# Tuning the uniaxial stress of Si3GeSnC3 (Pmm2) through the strain along [100] under uniaxial stress

For Si3GeSnC3 (Pmm2), the strain along [100] under uniaxial stress is varied until the uniaxial stress reaches -9.348 GPa within 0.800 GPa. Each run is a PET-MAD-S 1.6 calculation in UPET. No values are stored for settings other than -3, -1.5, +1.5 and +3 %.

A first calculation at +1.5 % yields 3.962 GPa.

So far the result is too high, and more stretching needs more tensile stress. This points to -3 % as the next setting. It gives -8.839 GPa. That result is close enough to -9.348 GPa, and the search stops after two runs.